This entry finds the share of Sb replaced by P at which the mean nearest-neighbour distance of GaInSb2 (P-4m2) reaches 2.45 Å, within 0.01 Å. Calculations with PBEsol in VASP supply each value. Runs are possible at 0, 25, 50, 75 and 100 % only.

Starting at 0 %, the calculation gives 2.71 Å. The first result, from a setting at the end of the range, lies above the target. The remaining settings all lie on one side, and the search picks 25 % from them. This run returns 2.54 Å.

The step went the right way and stopped short, so the run at 50 %, further along, follows and gives 2.50 Å. A linear estimate from the last two runs puts the target near 81 %. The run at 75 %, the closest setting available, gives 2.45 Å. This lies within the tolerance, so the search stops here.

The table below lists every run described above, in the order of execution.

```
share replaced (%)  mean nearest-neighbour distance (Å)
0                                                  2.71
25                                                 2.54
50                                                 2.50
75                                                 2.45
```